**Screening crystals that contain silicon for a crystal with a given volume per atom**

Using PBE in VASP 6.6.1, we calculate the volume per atom of 12 crystals that contain silicon one by one until a value of 9.06 Å³, within 0.80 Å³, turns up.

The mean atomic mass of each candidate is already known and listed below:

| candidate | structure | mean atomic mass (u) |
|---|---|---|
| Si3Sn4 | C2/m | 80 |
| TaSiO4 | F-43m | 46 |
| ZnSi2N | P-3m1 | 34 |
| SiN | rock salt | 21 |
| SiB4 | Im-3m | 14 |
| MoSi4 | Cmmm | 42 |
| SiAs3 | Im-3m | 63 |
| Si2N | Cmmm | 23 |
| TaSi3 | I4/mmm | 66 |
| K2SiSb3 | R-3m | 79 |
| Si2Bi2Se | Cmc2_1 | 111 |
| Si4Cl | P1 | 30 |

We choose candidates with one rule in mind: in earlier results for crystals that contain silicon, those with a higher mean atomic mass mostly had a larger volume per atom.

1. The first candidate is Si2N, with a volume per atom of 11.36 Å³.
2. That result is too high, so a crystal with a lower mean atomic mass comes next: SiB4, whose mean atomic mass is 14 u. It gives 9.36 Å³.

This crystal meets the target, and the search ends after two runs.